Finding a crystal with a wanted density among crystals with the rutile structure

We want to find, among 11 crystals with the rutile structure, one with a density of 6.05 g/cm³ give or take 0.40 g/cm³. Each candidate is calculated in turn using UPET 0.3.1 with PET-MAD-S 1.6.

To guide the choice, here is the known mean atomic mass of each candidate.

```json
[
  {"candidate": "Hg2B", "mean atomic mass (u)": 137.3},
  {"candidate": "RuO2", "mean atomic mass (u)": 44.4},
  {"candidate": "GeO2", "mean atomic mass (u)": 34.9},
  {"candidate": "Na2O", "mean atomic mass (u)": 20.7},
  {"candidate": "CdCl2", "mean atomic mass (u)": 61.1},
  {"candidate": "Ti2N", "mean atomic mass (u)": 36.6},
  {"candidate": "Zr2N", "mean atomic mass (u)": 65.5},
  {"candidate": "CaCl2", "mean atomic mass (u)": 37.0},
  {"candidate": "SnO2", "mean atomic mass (u)": 50.2},
  {"candidate": "Hf2N", "mean atomic mass (u)": 123.7},
  {"candidate": "CaF2", "mean atomic mass (u)": 26.0}
]
```

In earlier results for crystals with the rutile structure, the density was mostly higher where the mean atomic mass was higher. We use that to pick the next candidate.

The first candidate is Zr2N, and its density comes out at 6.73 g/cm³. Above target. Going to a lower mean atomic mass, we calculate SnO2 (50.2 u) and get 6.90 g/cm³. With SnO2, the result moved away from the target. The mean atomic mass is a useful guide here, but not a complete one. We need to come down, so we try RuO2, whose mean atomic mass of 44.4 u is lower. The calculation gives 7.08 g/cm³. The result for RuO2 moved away from the target, against the rule of thumb, so mean atomic mass is clearly not the only thing that matters. We need to come down, so we try GeO2, whose mean atomic mass of 34.9 u is lower. The calculation gives 6.22 g/cm³. This is the crystal we were looking for, and the search ends here.